At what biaxial strain in the (0001) plane does the minimum direct gap of Ga3InSe3S (P3m1) reach 1.48 eV, within 0.05 eV? To be settled by r2SCAN+rVV10 calculations in the unnamed code. We are restricted to -2, -1, 0, +1 and +2 %. Any other setting cannot be run.

At 0 % the result is 1.28 eV. Since the value is too low and one run cannot show the trend, a run at -1 % follows. It gives 1.51 eV. Inside the tolerance, so search finished. Total: two runs.